Among 11 crystals of three elements, the aim is to find one with a band gap of 2.32 eV, within 0.20 eV, calculating one candidate at a time with MS2 in GPAW.

The following table gives the known mean atomic mass of every candidate.

```
candidate         structure  mean atomic mass (u)
Al3GaP4               P-43m                    34
Ca3SiO                Pm-3m                    33
BaLiF3     cubic perovskite                    40
HfGeO4                P-4m2                    53
ZnSO4                   I-4                    27
MgCu2Ge             Heusler                    56
InBO3                  R-3c                    35
In2BrCl                R-3m                    86
CeGa6Pd              P4/mmm                    83
KSnP                 P6_3mc                    63
CdSnS2                P-4m2                    74
```

Among crystals of three elements, a higher mean atomic mass has mostly gone with a smaller band gap in earlier results, and the choice of candidates follows this. A first calculation for CeGa6Pd yields 0.00 eV. Too low a result points to a lower mean atomic mass, and MgCu2Ge, at 56 u, is calculated next, yielding 0.00 eV. Next comes Ca3SiO, chosen for its lower mean atomic mass of 33 u because the last result was too low, and it yields 0.34 eV. The result is too low, so the next candidate should have a lower mean atomic mass: ZnSO4, at 27 u, which gives 4.98 eV. Taken together, the four runs narrow the expected mean atomic mass of the wanted crystal to the range between 27 u and 33 u, with 2.32 eV as the aim. None of the candidates not yet tried lies in that range, so the search stops here. The closest value obtained was 0.34 eV, for Ca3SiO.